Screening crystals of three elements by effective electron mass

We searched 13 crystals of three elements for an effective electron mass of 1.02 mₑ within 0.05 mₑ, running PBEsol in VASP on one candidate at a time.

From earlier calculations, the candidates had the following values of band gap:

```
candidate,band gap (eV)
CdCN2 (I-42d),2.561
Tl3SbS3 (R3m),1.137
Hf2TiO6 (C222),4.286
CaSeO4 (I4_1/a),3.389
LiInSe2 (Pna2_1),1.653
NaBiTe2 (I4_1/amd),0.392
PbTiO3 (I4/m),2.175
CaPbS2 (R-3m),1.608
InPO4 (I4_1/amd),3.103
SrCO3 (Pnma),4.353
SrMgGe (half-Heusler),0.830
YHF2 (P4/mmm),3.896
Mg7Se6S (Imm2),2.518
```

The choice was guided by earlier results for crystals of three elements: a larger band gap mostly went with a larger effective electron mass.

For the first candidate, InPO4, the effective electron mass came out as 0.34 mₑ. Too low: the next choice was SrCO3, whose band gap was larger at 4.353 eV. The result was 1.01 mₑ. It met the target of 1.02 mₑ, so no further crystals were examined.